We look for the biaxial strain in the (001) plane at which the mean nearest-neighbour distance of PbS (rock salt) reaches 2.9732 Å, within 0.0020 Å, and answer this with r2SCAN calculations in VASP. At present the workflow accepts just the settings 0, +1.2, +2.4 and +3.6 %.

We begin with a run at 0 %, which gives 2.9874 Å. At the outermost setting the first run gives a value that is too high. The remaining candidates all lie on one side, and the next run, with +2.4 %, gives 2.9694 Å. The next run, at +1.2 %, lies between 0 % and +2.4 %, whose results enclose the target. It gives 2.9784 Å. Between +1.2 % and +2.4 %, which sit next to each other among the available settings, the result crosses 2.9732 Å without either run landing within the tolerance. The search reports +2.4 % as the closest, at 2.9694 Å. Linear interpolation gives about +1.9 %.